Worked problem: a target minimum direct gap among crystals that contain bromine

Sought is a crystal among 10 crystals that contain bromine whose minimum direct gap lies within 0.20 eV of 3.29 eV. Calculations use TPSS in VASP 6.6.1, one candidate after another. All structures come from an earlier relaxation with PBEsol, a different method. Already available for every candidate is its mean atomic mass:

| candidate | mean atomic mass (u) |
|---|---|
| In4BrCl3 (P4/mmm) | 80.69 |
| Sr10As5Br4Cl (R-3m) | 80.29 |
| Bi4BrNO4 (C2/m) | 99.38 |
| RbKBrF (Pmmm) | 55.87 |
| CsRbIn2BrCl5 (Imm2) | 70.52 |
| CsRbTl2BrCl5 (Imm2) | 88.43 |
| K3Mo2BrO7 (P6_3/mmc) | 38.55 |
| CsRbAl2BrCl5 (Imm2) | 52.95 |
| BaBrF (P4/nmm) | 78.74 |
| K2PdBr4 (P4/mmm) | 72.03 |

Guide for the choice: in earlier results for crystals that contain bromine, the minimum direct gap is mostly smaller where the mean atomic mass is higher.

Starting with CsRbAl2BrCl5, the result is 2.24 eV. Too low. Next is K3Mo2BrO7, chosen for its lower mean atomic mass of 38.55 u, and it gives 3.30 eV. Since this result meets the target within the tolerance, this crystal is the answer.